Which pressure gives CsLiZnF4 (P4/mmm) the lattice parameter c I wanted

Here the goal is a lattice parameter c of 6.751 Å for CsLiZnF4 (P4/mmm), to within 0.030 Å, by adjusting the pressure. I did the calculations with r2SCAN in VASP. For this I'm restricted to runs at 0, 2, 4, 6 and 8 GPa.

My first run was at 6 GPa, which gives 6.493 Å. The current value is too low. I went to 4 GPa because pressure usually shortens the lattice parameters, and that run returned 6.600 Å. A linear estimate from the last two runs gives roughly 1.2 GPa, so the next run was at 2 GPa, the closest I can do, with 6.732 Å. That is within the tolerance, so I stopped there.

To sum up, here is each run in the sequence I carried them out:

```
pressure (GPa)  c (Å)
6               6.493
4               6.600
2               6.732
```